MoO3 (Cmcm): finding the strain along [100] under uniaxial stress for a given minimum direct gap

Target: a minimum direct gap of 1.814 eV for MoO3 (Cmcm), within 0.008 eV. Variable: strain along [100] under uniaxial stress. Method: HSE06 in VASP. The geometries come from an earlier relaxation with r2SCAN+rVV10. The calculations can be done at -2, -1, 0, +1 and +2 % and at no other setting.

The first run is at +1 %. It gives 1.880 eV. Too high. A single run cannot tell which way to go. The next run is at -1 %: 1.955 eV.

By a linear estimate the target lies near +2.8 %. The nearest setting available is +2 %. Result: 1.816 eV. The target was 1.814 eV. This result is within the tolerance, so the search ends.